### Crystals of four elements: matching a target maximum zone-centre phonon frequency without LO shift

The task is to find which of 12 crystals of four elements has a maximum zone-centre phonon frequency without LO shift of 452.3 cm⁻¹, within 20.0 cm⁻¹. The maximum zone-centre phonon frequency without LO shift is calculated for one candidate at a time, with PBEsol in VASP.

Earlier calculations give the volume per atom of each candidate. The table lists them.

| candidate | structure | volume per atom (Å³) |
|---|---|---|
| Pb3TeSeS | P3m1 | 29.03 |
| LiYInP2 | Pmmm | 18.59 |
| AlGa4InAs6 | Cm | 23.57 |
| LiGaAgPt | F-43m | 14.74 |
| ZnAlAsSe | R3m | 22.65 |
| TiRuCN | R3m | 9.85 |
| Nb4AlSiN2 | P-6m2 | 13.47 |
| Mg4HfSiO8 | F-43m | 10.47 |
| AlSb2P2N | P3m1 | 20.92 |
| LuMgScO4 | I4mm | 11.00 |
| TaNbTl2O6 | P4/mmm | 13.14 |
| Sr2ZrHfO6 | Amm2 | 13.97 |

Earlier results cover crystals of four elements. In them, a lower maximum zone-centre phonon frequency without LO shift usually accompanies a larger volume per atom. That trend guides which candidate comes next. A first calculation for TaNbTl2O6 gives 722.2 cm⁻¹. This lies above the target. The search moves to a larger volume per atom. The candidate is AlSb2P2N (20.92 Å³), and it gives 485.7 cm⁻¹. Linear estimate: the target lies at a volume per atom of about 22.02 Å³. Among those left, ZnAlAsSe is closest, with 22.65 Å³. It gives 363.6 cm⁻¹. After three runs, the search stops. The wanted crystal should have a volume per atom from 20.92 Å³ to 22.65 Å³. That follows from the results and the rule used so far. No candidate left to try lies in this interval. The closest result is that of AlSb2P2N, with 485.7 cm⁻¹.